Among 9 crystals of space group Fm-3m, a crystal with a transverse speed of sound of 1.98 km/s, within 0.10 km/s, was sought. The transverse speed of sound was calculated for one candidate at a time with PBEsol in VASP.

Values of the volume per atom from earlier calculations are collected below for all candidates.

<table>
<tr><th>candidate</th><th>volume per atom (Å³)</th></tr>
<tr><td>Ba2YTaO6</td><td>15.0</td></tr>
<tr><td>Sr2VGaO6</td><td>11.3</td></tr>
<tr><td>Ta3W</td><td>17.1</td></tr>
<tr><td>SrCaSn2O6</td><td>13.2</td></tr>
<tr><td>K2TaSbO6</td><td>12.6</td></tr>
<tr><td>CsRbCd2Br6</td><td>32.8</td></tr>
<tr><td>K2TaAsO6</td><td>11.4</td></tr>
<tr><td>Na2PtH6</td><td>10.5</td></tr>
<tr><td>K2TaPO6</td><td>10.5</td></tr>
</table>

For crystals of space group Fm-3m, earlier results indicate that the transverse speed of sound tends to be lower when the volume per atom is larger. This was used to select the next candidate. The first candidate is K2TaAsO6, with a transverse speed of sound of 4.72 km/s. This is above the target, so a crystal with a larger volume per atom was chosen next: CsRbCd2Br6, whose volume per atom is 32.8 Å³. It gives 1.67 km/s. To raise the result, a candidate with a smaller volume per atom was selected: Ta3W, with 17.1 Å³. It gives 2.08 km/s. This crystal is the one sought, and the search ends after three runs.